We search 12 crystals that contain nitrogen for a density of 5.892 g/cm³ within 0.300 g/cm³. The density of each candidate is calculated separately with r2SCAN in the unnamed plane-wave code.

The table gives the known mean atomic mass for every candidate.

| candidate | structure | mean atomic mass (u) |
|---|---|---|
| HfGe5N8 | I-4 | 47 |
| ZrTiW2N4 | I-4m2 | 70 |
| Y4TaN5 | I4 | 61 |
| TaNb2N3 | P-62m | 68 |
| Sc2InN3 | P-3m1 | 41 |
| Y2Sc3In3N8 | Pmm2 | 48 |
| Sc3InN4 | P4/mmm | 38 |
| Al3InN4 | Cm | 31 |
| Ta2Nb2CN | P3m1 | 96 |
| Li5TiAs2N | P4/mmm | 27 |
| Al2Ga4P3N3 | P3m1 | 39 |
| HfTi5N6 | C2/m | 42 |

Earlier results are available for crystals that contain nitrogen. They show that the density mostly rises with the mean atomic mass, so a higher mean atomic mass points to a higher density. This guides the selection.

The search starts with Sc3InN4, which gives 5.418 g/cm³.

This result is too low, so the next candidate should have a higher mean atomic mass. It is Sc2InN3, with a mean atomic mass of 41 u, and gives 5.791 g/cm³.

The result agrees with the target of 5.892 g/cm³ within the tolerance. This crystal is the one looked for.